**Searching crystals of three elements for a given transverse speed of sound**

The search covers 10 crystals of three elements. Target: a transverse speed of sound of 3.345 km/s, within 0.070 km/s. Each candidate is calculated in turn, with SevenNet-l3i5 in SevenNet 0.13.0. The volume per atom of every candidate is known from earlier calculations. It is listed below.

| candidate | structure | volume per atom (Å³) |
|---|---|---|
| ZrNiO3 | R3c | 11.7 |
| Mn6AlSi | Pm-3 | 11.3 |
| CuGeP2 | I-42d | 19.2 |
| TaSiC2 | P6_3mc | 12.4 |
| Ta3NbC4 | Cmmm | 11.3 |
| ZnCd2F6 | P-3m1 | 12.9 |
| HfMoC | P3m1 | 14.3 |
| Al2Cu3Ru3 | R-3m | 13.6 |
| InAgO | P4/mmm | 17.4 |
| FeNi2Pt | R-3m | 12.5 |

Earlier results for crystals of three elements show a trend. Those with a larger volume per atom mostly have a lower transverse speed of sound. This guides the choice.

Candidate one is InAgO. Result: 1.252 km/s.

The result falls short of the target. So the search moves to a smaller volume per atom, picking Mn6AlSi (11.3 Å³). The result is 3.835 km/s.

The linear estimate calls for a volume per atom near 12.5 Å³. The closest remaining candidate is FeNi2Pt, with 12.5 Å³. The result is 2.461 km/s.

A straight line through the last two results points to a volume per atom of roughly 11.7 Å³. Among those left, ZrNiO3 is nearest with 11.7 Å³. Its result is 3.357 km/s.

ZrNiO3 meets the target with 3.357 km/s. The search took four runs.